# Search among cadmium vacancies for a given defect formation energy

Among 9 cadmium vacancies, which one reaches a defect formation energy of 6.5 eV within 0.1 eV? PBEsol calculations in Quantum ESPRESSO test one candidate at a time.

The table gives the outward shift of the neighbours of the candidates, known from earlier calculations.

| candidate | crystal structure | defect | mean outward shift of neighbours (Å) |
|---|---|---|---|
| CaHfCd6 | P4/mmm | Cd vacancy (site 1 of 2), cell of 31 atoms | 0.006 |
| CdTe | wurtzite | Cd vacancy, cell of 35 atoms | -0.288 |
| CdHg3Se4 | P-42m | Cd vacancy, −0.5% biaxial strain in the (001) plane, cell of 31 atoms | -0.273 |
| CdO | wurtzite | Cd vacancy, −1% biaxial strain in the (0001) plane, cell of 35 atoms | 0.327 |
| MnCdS2 | R3m | Cd vacancy, cell of 27 atoms | -0.115 |
| Cd6TeS5 | P3m1 | Cd vacancy (site 3 of 6), cell of 35 atoms | -0.068 |
| ScAlCdO4 | R3m | Cd vacancy, cell of 27 atoms | 0.049 |
| RbCdF3 | cubic perovskite | Cd vacancy, cell of 39 atoms | 0.136 |
| ZnCdSeS | R3m | Cd vacancy, cell of 27 atoms | -0.196 |

Among cadmium vacancies, a larger outward shift of the neighbours has mostly gone with a higher defect formation energy in earlier results, and the search uses this as a guide.

First comes the Cd vacancy in ZnCdSeS. Its defect formation energy is 3.6 eV. The result is too low. A crystal with a larger outward shift of the neighbours follows, the Cd vacancy in RbCdF3 at 0.136 Å, and gives 6.5 eV. This crystal meets the target of 6.5 eV within the tolerance and is the one that was looked for.